Search among films with (110) faces for a wanted ionisation energy

This search went through 12 films with (110) faces to find one with an ionisation energy of 5.74 eV, within 0.09 eV, with the ionisation energy obtained for each candidate in turn from r2SCAN+rVV10 calculations in the unnamed code. Earlier calculations had given the band gap for every candidate. The values were as follows.

| candidate | crystal structure | film | band gap (eV) |
|---|---|---|---|
| CaF2(110) | fluorite | 20.7 Å | 6.486 |
| HgZnTe2(110) | I-42d | 6.7 Å | 1.544 |
| Ti3Pb2O8(110) | C2/m | 16.0 Å | 2.289 |
| Cs3AlF6(110) | Fm-3m | 13.0 Å | 5.861 |
| SrGeF6(110) | Fm-3m | 8.9 Å | 5.522 |
| ScN(110) | zinc blende | 6.8 Å | 1.818 |
| InAgS2(110) | Pna2_1 | 10.6 Å | 1.133 |
| PbTe(110) | rock salt | 9.0 Å | 1.134 |
| BeO(110) | P4_2/mnm | 11.4 Å | 2.157 |
| Cs2PtBr6(110) | – | 8 Å, Br at the surface | 1.847 |
| Y2Si2O7(110) | C2/m | 5.4 Å | 4.269 |
| Cs2PtH2Br4(110) | – | 8 Å, H at the surface | 2.800 |

Previous results for films with (110) faces pointed to a higher ionisation energy in those with a larger band gap, and this served as the guide for the search.

1. The first candidate was BeO(110), whose ionisation energy came out at 5.24 eV.
2. Because the last result was too low, Cs2PtH2Br4(110), with a larger band gap of 2.800 eV, was calculated next and gave 5.70 eV.

This was the crystal we had been looking for, and the search ended there.